### Lattice parameter c of Ni3Sn2S2 (R-3m) as a function of pressure

The target is a lattice parameter c of 13.0200 Å ± 0.0200 Å for Ni3Sn2S2 (R-3m). The required pressure is found from PBEsol runs in GPAW 26.7.0. Calculations are available only at 0, 5, 10, 15 and 20 GPa.

Starting at 10 GPa gives 12.8039 Å. The current value is too low, and pressure usually shortens the lattice parameters. The search therefore moves to 5 GPa, with 12.8945 Å. From a straight line through the last two points, the target lies near -1.9 GPa. The run at 0 GPa, closest to it, yields 13.0113 Å. This satisfies the tolerance, and the search is complete after three runs.